Calculations with LDA, carried out in VASP, are used to find the biaxial strain in the (0001) plane at which GaPO4 (P3_121) has a minimum direct gap of 4.756 eV, to within 0.005 eV. At settings other than 0, +1.2, +2.4 and +3.6 %, no runs could be done.

A first run is made at +2.4 %. It gives 4.727 eV. The value lies below the target. To establish the direction of change, a further run is made at +1.2 %, which yields 4.757 eV. This result is close enough to the target of 4.756 eV, so the search stops here, after two runs in total. Interpolation between the runs places a value of exactly 4.756 eV at about +1.24 %.